At which pressure does the volume per atom of HfSnSe4 (P-3m1) come to 22.1 Å³, to within 0.1 Å³? Calculations with PBE+D3(BJ) in GPAW are used to answer this. Calculations are available only at the following settings: 0, 1.5, 3 and 6 GPa.

Starting at 0 GPa, the value obtained is 25.0 Å³. So far the result is too high. It is known that pressure lowers the volume per atom. The search therefore moves to 3 GPa, which yields 23.2 Å³. A straight line through the last two runs reaches the target at about 4.8 GPa. The nearest available setting is 6 GPa, which gives 22.1 Å³. The result is within the tolerance, so no further run is needed. In total, three runs were made.